The target is a density of states near the Fermi level of 0.46 states/eV per atom, within 0.01 states/eV per atom. There are 15 crystals of space group P4/mmm that contain gold to choose from. Candidates are calculated one by one, using HSE06 in the unnamed plane-wave code. Earlier calculations give the mean nearest-neighbour distance of each candidate. The table lists them.

| candidate | mean nearest-neighbour distance (Å) |
|---|---|
| TaAu3 | 2.8787 |
| NiAu2Sn | 2.7894 |
| Y3Zn2Au | 3.0887 |
| GaAu5P | 2.6842 |
| InCu2Au | 2.7554 |
| ScZnAu6 | 2.8819 |
| La2CuAu | 3.2269 |
| NbZnAu6 | 2.8229 |
| NbAu3 | 2.8880 |
| NiAuSn4 | 2.7615 |
| AuPd2Sn | 2.8054 |
| AuPdSn4 | 2.8372 |
| CoAuSn4 | 2.7239 |
| InAuPd2 | 2.8359 |
| In4AuPd | 2.7888 |

Among crystals of space group P4/mmm that contain gold, a larger mean nearest-neighbour distance mostly goes with a higher density of states near the Fermi level. Earlier results show this. We use it to pick the next candidate. Y3Zn2Au is calculated first. The result is 0.60 states/eV per atom. The value is too high. The next crystal, NbAu3, has a smaller mean nearest-neighbour distance: 2.8880 Å. It gives 0.46 states/eV per atom. The search ends here. This crystal is the one sought.